The question is which of 12 elemental crystals has an electron–phonon coupling constant within 0.04 of 1.11. Calculations with r2SCAN in the unnamed code are made for one candidate after another. The candidates are listed below together with their Fermi velocity. Each value is taken from earlier calculations.

| candidate | mean Fermi velocity (×10⁵ m/s) |
|---|---|
| W (bcc) | 8.55 |
| Sn (I4_1/amd) | 13.38 |
| Ag (fcc) | 14.73 |
| Cd (P6_3/mmc) | 11.20 |
| In (Cmce) | 7.28 |
| Na (C2/m) | 10.46 |
| Ag (P6_3/mmc) | 14.40 |
| Ti (fcc) | 3.52 |
| Cu (R-3m) | 10.56 |
| Na (fcc) | 11.08 |
| Cu (fcc) | 11.41 |
| Zr (fcc) | 4.94 |

Earlier results for elemental crystals show that those with a higher Fermi velocity mostly have a smaller electron–phonon coupling constant. This guides the choice of candidates.

The search starts with Ag (fcc), which gives 0.14. Since the result is too low, In is chosen next for its lower Fermi velocity of 7.28 ×10⁵ m/s. It yields 0.38. A result that is too low calls for a lower Fermi velocity. The candidate Ti has 3.52 ×10⁵ m/s. It yields 1.12. Ti meets the target of 1.11 with 1.12. The search ends after three runs.